The question for NiPtIr2Si4 (Amm2) is which biaxial strain in the (010) plane gives a mean nearest-neighbour distance of 2.3626 Å within 0.0020 Å. Runs with PBEsol in VASP settle it. Calculations can be done at -3.6, -2.4, -1.2 and 0 % only, which sets the resolution of the answer.

Starting from 0 %, the calculation returns 2.3920 Å.
The value so far is too high. Since stretching a crystal usually moves its atoms apart, the next run moves to -1.2 %. It gives 2.3793 Å.
A linear estimate from the last two runs puts the target near -2.8 %. We run at -2.4 %, the closest available setting, and obtain 2.3707 Å.
From the last two runs, a linear estimate gives -3.5 %. At -3.6 %, the closest available setting, the result is 2.3613 Å.
With this, the target is met and the search is complete.

Every run described above appears in the following table, in order of execution.

```
strain (%),mean nearest-neighbour distance (Å)
0,2.3920
-1.2,2.3793
-2.4,2.3707
-3.6,2.3613
```